The question is at which biaxial strain in the (0001) plane the volume per atom of InAlN2 (P3m1) reaches 13.04 Å³, within 0.03 Å³. This is answered by calculations with PBEsol in GPAW 26.7.0. Runs can only be performed at the following settings: -1.6, -0.8, 0, +0.8 and +1.6 %.

The initial run was done at 0 % and yields 12.90 Å³. The value so far is too low. Since stretching a crystal usually gives it more volume, the next run uses +1.6 %, which gives 13.19 Å³.

A straight line through the last two runs reaches the target at about +0.77 %. The nearest available setting is +0.8 %, which gives 13.05 Å³. That lies within the tolerance, and no further runs were needed.